### Reaching a target density in Fe3CoB2 (Fmm2) by varying the strain along [010] under uniaxial stress

Goal: a density of 7.64 g/cm³ for Fe3CoB2 (Fmm2), within 0.01 g/cm³, by choosing the strain along [010] under uniaxial stress. Method: MACE-MPA-0, run in MACE. Runs are available only at 0, +0.8, +1.6 and +2.4 %.

First run: at 0 %, the result is 7.71 g/cm³.

So far the value is too high. We know that stretching a crystal usually lowers its density. The search therefore moves to +1.6 %. The result is 7.64 g/cm³. This meets the target within the tolerance. The search took two runs.